This section searches 10 crystals of space group R3m that contain selenium for a minimum direct gap of 0.652 eV, within 0.070 eV. Each candidate is calculated in turn with LDA in SIESTA 5.4.2. These calculations start from structures relaxed with PBEsol. For every candidate, the mean atomic mass is already known. It is given in the table below.

```
candidate,mean atomic mass (u)
Sn4SeS7,64.85
GeSe,75.80
Mg4Cd3Se3S4,57.11
ZnPb4Te4Se,148.36
Zn8TeSe7,75.21
GeSnTeSe,99.48
Zn3BeSeS3,47.54
Zn2SeS,60.45
Mg3Zn2Se2S3,45.78
Zn2Pb3Se2S3,100.65
```

For crystals of space group R3m that contain selenium, earlier results link mean atomic mass and minimum direct gap. A higher value of one mostly comes with a lower value of the other. The choice of candidates follows this.

The first run is for Zn2Pb3Se2S3. It gives 0.998 eV. Too high a value calls for a higher mean atomic mass. The next candidate is ZnPb4Te4Se, at 148.36 u. The result is 0.670 eV. The result matches the target of 0.652 eV within the tolerance. The search ends with this crystal.